**Screening oxygen-doped crystals for a target substitution energy**

To find which of 10 oxygen-doped crystals reaches a substitution energy of -0.95 eV, to within 0.04 eV, the candidates go through PBEsol calculations in VASP 6.6.1 one at a time.

The table shows the distance to the site's neighbours for every candidate, taken from earlier calculations.

<table>
<tr><th>candidate</th><th>crystal structure</th><th>defect</th><th>mean distance to neighbours (Å)</th></tr>
<tr><td>Hf4CrN5</td><td>I4/m</td><td>O-doped, cell of 30 atoms</td><td>2.32</td></tr>
<tr><td>Hf2Ti2CN3</td><td>P4/mmm</td><td>O-doped, cell of 32 atoms</td><td>2.30</td></tr>
<tr><td>AlGa3PN3</td><td>P3m1</td><td>O-doped, cell of 32 atoms</td><td>2.05</td></tr>
<tr><td>AlN</td><td>zinc blende</td><td>O-doped, cell of 54 atoms</td><td>1.96</td></tr>
<tr><td>Ti2TaWN4</td><td>P3m1</td><td>O-doped, cell of 32 atoms</td><td>2.20</td></tr>
<tr><td>ZrTi4N5</td><td>I4/m</td><td>O-doped, cell of 30 atoms</td><td>2.24</td></tr>
<tr><td>V5SiB2</td><td>I4/mcm</td><td>O-doped, cell of 32 atoms</td><td>2.11</td></tr>
<tr><td>Si3Sn3N8</td><td>P-6</td><td>O-doped, cell of 28 atoms</td><td>1.81</td></tr>
<tr><td>TaNb3N4</td><td>Cm</td><td>O-doped, cell of 24 atoms</td><td>2.24</td></tr>
<tr><td>HfTiN2</td><td>P4/mmm</td><td>O-doped, cell of 32 atoms</td><td>2.31</td></tr>
</table>

A pattern from earlier results for oxygen-doped crystals helps here: those whose distance to the site's neighbours is larger mostly have a substitution energy that is lower. Calculated first, O-doped Si3Sn3N8 yields a substitution energy of -0.87 eV. The value is above the target, so the next choice is O-doped AlGa3PN3, with a larger distance to the site's neighbours of 2.05 Å, and it gives -0.94 eV. This crystal meets the target, and the search stops here.